Which of the crystals that contain gallium has the wanted band gap?

Task: among 12 crystals that contain gallium, find one with a band gap of 2.24 eV, within 0.10 eV. Each candidate is calculated separately with G0W0@PBE in ABINIT. The crystal structures were relaxed beforehand with PBEsol, a different method from the one used for these values. The mean atomic mass of each candidate is already known and is listed below:

```
candidate                  mean atomic mass (u)
AlGaSbAs (P3m1)                              73
Sc2GaN3 (P3m1)                               34
GaAlP2 (P3m1)                                40
GaInP2 (P-4m2)                               62
GaBAs2 (P-4m2)                               58
GaAlN2 (P3m1)                                31
ScGaO3 (cubic perovskite)                    33
GaAlN2 (P-4m2)                               31
ScAlGaN3 (P3m1)                              31
Ga3AsP2 (P3m1)                               58
ScGaN2 (P3m1)                                36
GaInAsP (P3m1)                               73
```

In earlier results for crystals that contain gallium, crystals with a higher mean atomic mass mostly show a smaller band gap. That is the rule used here to select candidates.

The search begins with Ga3AsP2, whose band gap is 1.79 eV.

Since the result is too low, we pick a crystal with a lower mean atomic mass, namely GaAlP2 (40 u), and get 2.23 eV.

Here the search ends, since this is the crystal we wanted.